Identification of a crystal with a prescribed minimum direct gap among crystals of space group I4/mmm that contain fluorine

Calculations with HSE06@PBE in GPAW 26.7.0 are performed on one candidate at a time to find which of 9 crystals of space group I4/mmm that contain fluorine has a minimum direct gap of 4.618 eV, within 0.200 eV. The crystal structures had previously been relaxed with PBEsol.

For all candidates the mean atomic mass is available beforehand, as given below.

```
candidate  mean atomic mass (u)
CsBrF                     77.27
Ag3Cl2F                   68.92
K2MgF4                    25.50
Na2MgF4                   20.90
Na3Cl2F                   26.48
Ag5Cl4F                   70.01
Cs2MgH2F2                 47.16
Rb2MgF4                   38.75
K2ZnF4                    31.37
```

Earlier results indicate that, within crystals of space group I4/mmm that contain fluorine, the minimum direct gap mostly falls as the mean atomic mass rises: those with a higher mean atomic mass have a smaller minimum direct gap. The search was directed on this basis. A value of 9.045 eV is found for the first candidate, K2MgF4. This result is too high, so a crystal with a higher mean atomic mass is taken next: Ag3Cl2F, with a mean atomic mass of 68.92 u. It gives 3.807 eV. The value is too low, and Rb2MgF4, having a lower mean atomic mass of 38.75 u, is therefore examined. It gives 8.834 eV. The value is too high, and Cs2MgH2F2, having a higher mean atomic mass of 47.16 u, is therefore examined. It gives 4.957 eV. After four runs, the search was concluded without a match. A mean atomic mass between 47.16 u and 68.92 u is indicated for the sought crystal by the guiding rule and the data collected, but no untried candidate lies within that range. The nearest result was that of Cs2MgH2F2, 4.957 eV.